## Searching lead-doped crystals for one with the wanted substitution energy

I looked for one of 13 lead-doped crystals with a substitution energy of 8.5 eV within 0.3 eV, calculating the candidates one by one with PBEsol in Quantum ESPRESSO 7.5.

The candidates' distances to the site's neighbours, from calculations done earlier, are set out in this table:

| candidate | crystal structure | defect | mean distance to neighbours (Å) |
|---|---|---|---|
| Al2AsP | R3m | Pb-doped, +0.5% biaxial strain in the (0001) plane, cell of 28 atoms | 2.710 |
| LaAlO3 | I4/mcm | Pb-doped, cell of 40 atoms | 2.182 |
| AlGeP | P3m1 | Pb-doped, cell of 24 atoms | 2.605 |
| BaRh2As2 | I4/mmm | Pb-doped, cell of 25 atoms | 2.684 |
| Ga2In5P7 | Imm2 | Pb-doped, cell of 28 atoms | 2.689 |
| LaAuO2 | P6_3/mmc | Pb-doped, cell of 32 atoms | 2.431 |
| Li3N | P6/mmm | Pb-doped, cell of 32 atoms | 2.501 |
| Al2InAs3 | P3m1 | Pb-doped, −1% biaxial strain in the (0001) plane, cell of 24 atoms | 2.735 |
| TaVC2 | R-3m | Pb-doped, cell of 28 atoms | 2.312 |
| Nb3In | Pm-3n | Pb-doped, cell of 32 atoms | 2.961 |
| Ba2TaBiO6 | R-3 | Pb-doped, cell of 40 atoms | 2.329 |
| Na2TaO3 | C2/m | Pb-doped, cell of 36 atoms | 2.488 |
| Ba4Nb2O9 | P6_3/m | Pb-doped, cell of 30 atoms | 2.471 |

For lead-doped crystals, previous results suggest that where the distance to the site's neighbours is larger, the substitution energy is mostly lower. I let that guide the search.

The search began with Pb-doped Ba4Nb2O9, giving 3.7 eV. That is too low, so the next candidate had a smaller distance to the site's neighbours: Pb-doped LaAlO3, at 2.182 Å. It gave 9.6 eV. Going by a straight line through the last two results, the target should lie at a distance to the site's neighbours near 2.236 Å. I chose Pb-doped TaVC2 (2.312 Å), the closest of those not yet tried, and got 8.4 eV. So this is the crystal in question, and the search ended after three runs.